To find the biaxial strain in the (001) plane that brings the volume per atom of Ti3Bi4O12 (C2/m) to 13.50 Å³ (within 0.03 Å³), I ran a series of PET-OMat-S calculations in UPET 0.3.1. The only settings I can do runs at are -0.8, 0, +0.8 and +1.6 %.

First I tried 0 %. That gives 13.42 Å³. The result so far is too low, and stretching a crystal usually gives it more volume. That points to +1.6 %, and the run there gave 13.70 Å³.

Fitting a straight line to the last two points puts the target near +0.46 %, so I ran the closest available setting, +0.8 %, and got 13.56 Å³. Neither 0 % nor +0.8 % is within the tolerance, although 13.50 Å³ lies between their results and there is no setting in between. +0.8 % is the closest, giving 13.56 Å³. Linear interpolation gives about +0.46 % for the target.